# Determination of the share of As replaced by P that sets the lattice parameter a of LaPd2As2 (I4/mmm)

Target: a lattice parameter a of 6.0924 Å for LaPd2As2 (I4/mmm), within 0.0080 Å. Variable: share of As replaced by P. Method: SevenNet-0 in SevenNet. Runs are possible only at the following settings: 0, 25, 50, 75 and 100 %.

Starting point: 100 %, with a result of 5.9757 Å. The first run used the outermost setting and gave a value that is too low. Only settings on one side remain, so the next run uses 50 %. It gives 6.0631 Å. A straight line through the two latest results gives about 33 %. The nearest setting that can be used is 25 %. It gives 6.0971 Å. This meets the target of 6.0924 Å within the tolerance, and the search is complete after three runs.